For KTi2BiO6 (Fm-3m), the aim is a change in volume per atom of -1.5 %, within 0.2 %. The pressure is varied, and each setting is calculated with PBE+SOC in the unnamed code. No settings other than 2, 4, 6 and 8 GPa can be run.

The search begins at 2 GPa, which yields -1.1 %.

The first run used an extreme setting, and its value was too high. Only settings on one side therefore remain. The next run uses 4 GPa. It gives -2.2 %.

The search ends without a setting inside the tolerance. The target of -1.5 % falls between the results for the adjacent settings 2 GPa and 4 GPa. The better of these is 2 GPa, which gives -1.1 %. Interpolating linearly between them gives roughly 2.7 GPa.